Searching crystals that contain aluminium for a wanted value of formation energy

The exercise asked which of 10 crystals that contain aluminium had a formation energy of -0.16 eV/atom, within 0.04 eV/atom. The formation energy was calculated with PET-OMAD-S in UPET 0.3.1, one candidate at a time. The mean atomic mass of each candidate was already known and was listed in the table below.

```
candidate	structure	mean atomic mass (u)
Al2Ga2Sb3As	Pm	79.20
AlP	zinc blende	28.98
Y2Sc2AlN5	R3m	36.47
InAlN2	I-42d	42.45
AlIn5As2P4	Cm	72.90
Al3AsPN	P3m1	33.47
LuAlSn	Imma	106.89
GaAlN2	Pmc2_1	31.18
Al2In2SbAs2P	C2	73.27
AlGaInBiSb4	Aem2	113.44
```

The choice was guided by earlier results for crystals that contain aluminium: among them, a higher mean atomic mass mostly came with a higher formation energy. Starting with InAlN2, we found a formation energy of -0.73 eV/atom. The value lay below the target, so the search moved to a higher mean atomic mass. For Al2Ga2Sb3As, with 79.20 u, the calculation gave -0.17 eV/atom. The calculation for Al2Ga2Sb3As gave -0.17 eV/atom, which was within the tolerance, so the search ended there.